Finding the biaxial strain in the (110) plane that gives SrS (rock salt) a chosen density

We want to find the biaxial strain in the (110) plane at which SrS (rock salt) has a density of 3.40 g/cm³, with a tolerance of 0.01 g/cm³. To do this, we run PBE calculations in VASP 6.6.1 at several settings. Only a fixed set of settings is available for the runs, namely 0, +1.2, +2.4 and +3.6 %.

Our first calculation is at 0 %. The result is 3.57 g/cm³. The result so far is too high. Since stretching a crystal usually lowers its density, the next setting should lie on the side that corrects this, so we ran +2.4 %, which gave 3.45 g/cm³. A linear estimate from the last two runs puts the target at roughly +3.4 %. The nearest setting available is +3.6 %, and the run there yields 3.40 g/cm³. This result meets the target within the tolerance, so we stopped the search at this point.